From a set of 13 crystals that contain indium, a crystal with a band gap of 1.024 eV, within 0.040 eV, is to be found. For this, PBE+rVV10L calculations in VASP are carried out on one candidate after another. Structural relaxation had been performed separately, with PBE+D3(BJ), before the values reported here were computed. The table below gives the known mean atomic mass of every candidate.

```
candidate      structure  mean atomic mass (u)
In8Se5S3            P3m1                    88
InTe                 R3m                   121
GaIn3Te2Se2         P3m1                   103
GaInTeSe2            R3m                    94
InAuI4              R-3m                   137
Al3GaIn4Se4S4         Pm                    66
NbInSe2S2             Pm                    72
InS                  R3m                    73
GaIn2Te4            P3m1                   116
AlGaIn2Se2S2          Pm                    69
GaInSe2               Cm                    86
In3SbTe3Se3           Pm                   109
GaInS2             P-6m2                    62
```

Among crystals that contain indium, earlier results indicate that a higher mean atomic mass mostly goes with a smaller band gap. The search uses this as a guide.

The first candidate is In8Se5S3, with a calculated band gap of 0.418 eV.

The result lies below the target. Moving to a lower mean atomic mass, the next candidate is GaInS2 (62 u), which gives 1.005 eV.

The crystal thus meets the target of 1.024 eV, and the search concludes.